For WSnO5 (I4mm), I want the pressure that puts the volume per atom at 18.80 Å³, within 0.05 Å³. The runs use PBE in Quantum ESPRESSO. Only the settings 0, 1.5, 3 and 6 GPa can be calculated here.

At 0 GPa, the first result is 19.04 Å³. Because pressure lowers the volume per atom and the current value is too high, the next setting to try is 3 GPa. It gives 18.51 Å³. The last two runs, joined by a straight line, point to about 1.4 GPa. I take 1.5 GPa as the nearest setting and obtain 18.77 Å³. It meets the target of 18.80 Å³ within the tolerance, so I made no further runs.